This search targets a lattice parameter c of 10.780 Å, within 0.004 Å, for Y3Ni13B2 (P6/mmm), varying the pressure. All runs use PBEsol in VASP 6.6.1. Runs can be performed at 0, 1.5, 3 and 4.5 GPa, and at no other setting.

Run 1 is made at 4.5 GPa and gives 10.710 Å.

It is known that pressure usually shortens the lattice parameters. As the value was too low, the search moved to 3 GPa, and the result was 10.733 Å.

The linear estimate from the last two runs is about −0.1 GPa. The run is made at 0 GPa, the nearest available setting, and gives 10.783 Å.

This lies within the tolerance of the target value, and the search ends here.